We want to find the biaxial strain in the (100) plane at which Ni4SiGe3 (Pm) has a density of 7.86 g/cm³, within 0.01 g/cm³. The runs are done with PBEsol in Quantum ESPRESSO. Keep in mind that calculations are available only at -2.4, -1.6, -0.8 and 0 %, so the answer has to be one of these settings.

The calculation at 0 % comes out at 7.81 g/cm³.

So far the result is too low. Recall that stretching a crystal usually lowers its density. Following that, we try −0.8 % next and obtain 7.88 g/cm³. Neither −0.8 % nor 0 % gives a result within the tolerance, although the target of 7.86 g/cm³ lies between them and they are adjacent settings. The closest result is the one for −0.8 %, namely 7.88 g/cm³. A straight-line estimate between the two places the target at about −0.57 %.